## The band gap of crystals that contain tellurium: a screening

Among 10 crystals that contain tellurium, we look for one that reaches a band gap of 0.279 eV, within 0.040 eV, calculating each candidate with r2SCAN in VASP 6.6.1. The table below lists the formation energy of every candidate, taken from earlier calculations.

```
candidate        structure  formation energy (eV/atom)
MgTe             rock salt                     −0.9830
NaInTe2             I4/mcm                     −0.7453
Cd4TeSeS2             Pmmm                     −0.5570
Zn2BeTeSe2            P3m1                     −0.7343
ZnSn2Pb3Te6           C2/m                     −0.3553
Hg8Te7Se              Pmm2                     −0.1951
NaIn2CuTe2Se2           C2                     −0.6335
Cd5Te2Se2S            Imm2                     −0.6644
PdTe           zinc blende                     −0.1698
Cu4TeSe5              I4/m                     −0.0340
```

Earlier results for crystals that contain tellurium guide the search. In these crystals, the band gap is mostly smaller when the formation energy is higher. We begin with MgTe and obtain 0.958 eV. This is too high, so the next candidate has a higher formation energy: Cd5Te2Se2S, with −0.6644 eV/atom. It gives 0.928 eV. Too high, so we pick a crystal with a higher formation energy, namely ZnSn2Pb3Te6 at −0.3553 eV/atom. It yields 0.302 eV. This value meets the target of 0.279 eV, so the search has found its crystal.